Goal: a change in volume per atom of -0.13 %, within 0.03 %, among 8 cobalt-doped crystals that contain germanium. Candidates are calculated singly with r2SCAN+rVV10 in the unnamed code. From earlier calculations, the candidates have the following distances to the site's neighbours:

| candidate | crystal structure | defect | mean distance to neighbours (Å) |
|---|---|---|---|
| Si2Ge | P-3m1 | Co-doped, −1.2% biaxial strain in the (0001) plane, cell of 54 atoms | 2.22 |
| Ni2Ge | P6_3/mmc | Co-doped, cell of 36 atoms | 2.59 |
| CdGeP2 | I-42d | Co-doped, cell of 32 atoms | 2.17 |
| GeO2 | rutile | Co-doped, cell of 24 atoms | 1.87 |
| Fe3Ge | Fm-3m | Co-doped, cell of 32 atoms | 2.46 |
| GeSe | Pnma | Co-doped, cell of 32 atoms | 2.36 |
| MgGeAs2 | I-42d | Co-doped, cell of 40 atoms | 2.31 |
| Ge | P4_32_12 | Co-doped, cell of 48 atoms | 2.32 |

Earlier results hold a useful trend for cobalt-doped crystals that contain germanium. Their changes in volume per atom mostly rise with their distances to the site's neighbours, so a larger distance to the site's neighbours points to a larger change in volume per atom, and this guides the choice.

The calculation for Co-doped Ge, the first candidate, gives -0.90 %. This is too low, so the next candidate has a larger distance to the site's neighbours: Co-doped Ni2Ge, at 2.59 Å. It gives -0.15 %. Its value matches the target of -0.13 % within the tolerance, so this is the crystal we were looking for.